Search for the biaxial strain in the (0001) plane that gives W2Mo2Se7S (P3m1) the wanted mean nearest-neighbour distance

Using VASP with PBE+D3(BJ), a series of runs for W2Mo2Se7S (P3m1) was made to locate the biaxial strain in the (0001) plane that gives a mean nearest-neighbour distance of 2.507 Å to within 0.001 Å. Runs are restricted to -2.4, -1.6, -0.8 and 0 %.

Starting at 0 %, the calculation yields 2.511 Å.
Because stretching a crystal usually moves its atoms apart, a result that is too high points to −0.8 % as the next setting. That run gives 2.507 Å.
Since this is within the tolerance, no further runs are needed, and the search is complete after two runs.